Which of 13 crystals of space group R-3m has a band gap of 2.122 eV, within 0.090 eV? The band gap was calculated with vdW-DF-cx in VASP, one candidate at a time. Structures were relaxed with r2SCAN first, and the properties were then calculated on those fixed structures with a different method.

We already know the mean atomic mass for all candidates, as shown below.

```
candidate   mean atomic mass (u)
ZnCN2                       26.4
GaIn3Cd2O8                  54.8
TiSn3Te8                   118.7
ZrTiN2                      41.8
CdCN2                       38.1
Ti5Al2C3                    32.9
SrCa2P2O8                   27.5
TiSn3Se8                    86.3
Zn2GaIn3O8                  48.1
Mg2GaIn3O8                  42.2
TiSn3S8                     55.0
GaInTe2                    109.9
InBiTe2                    144.8
```

Among crystals of space group R-3m, a higher mean atomic mass has mostly gone with a smaller band gap in earlier results, and the search uses this.

Starting with CdCN2, the calculated band gap is 2.311 eV. That is too high, so a crystal with a higher mean atomic mass comes next: Mg2GaIn3O8, with a mean atomic mass of 42.2 u. It gives 2.082 eV. This crystal meets the target of 2.122 eV and is the one we wanted. The search took two runs.